## Finding the strain along [100] under uniaxial stress that gives SnPb3Se2S2 (Pmmm) a chosen density

Which strain along [100] under uniaxial stress yields a density of 7.153 g/cm³ (within 0.005 g/cm³) for SnPb3Se2S2 (Pmmm)? We answer with PBE calculations in CP2K. The set of possible settings consists of -3, -2, -1 and 0 % and nothing in between.

At -3 %, the first calculation yields 7.185 g/cm³. The current result is too high. We use the fact that stretching a crystal usually lowers its density and choose -1 % as the next setting. This run gives 7.124 g/cm³.

The last two runs, joined by a straight line, reach the target near -2.0 %. The run at -2 %, the nearest setting, returns 7.154 g/cm³. We accept this result, since it falls within the tolerance around the target 7.153 g/cm³. The search ends after three runs.